For ScVGe4 (F222), we seek the biaxial strain in the (010) plane at which the in-plane stress comes to 2.38 GPa within 0.20 GPa, using PET-OMat-S calculations in UPET 0.3.1. Calculations are available only at -1, -0.5, +0.5 and +1 %, so the answer must be chosen from these settings.

A first calculation at +0.5 % yields 1.16 GPa. Because more stretching needs more tensile stress, a value that is too low calls for a move to +1 %. That setting gives 2.29 GPa. This meets the target of 2.38 GPa within the tolerance, and no further runs are needed.